The band gap of GaAgO2 (R-3m) depends on the strain along [0001] under uniaxial stress. We look for the setting that gives 0.50 eV, within 0.01 eV. Each run uses WC in SIESTA 5.4.2. We can run the calculation only at -0.8, 0, +0.8 and +1.6 %.

We begin with 0 %. This gives 0.59 eV. The result lies too high. A single run cannot show the trend. We test -0.8 % and get 0.64 eV. We draw a straight line through the last two results. It hits the target near +1.44 %. We run at +1.6 %, the closest setting, and get 0.50 eV. We are within the tolerance now, and the search stops after three runs.

Each run from the steps above has one row in the table. The rows follow the order of the runs.

| strain (%) | band gap (eV) |
|---|---|
| 0 | 0.59 |
| -0.8 | 0.64 |
| 1.6 | 0.50 |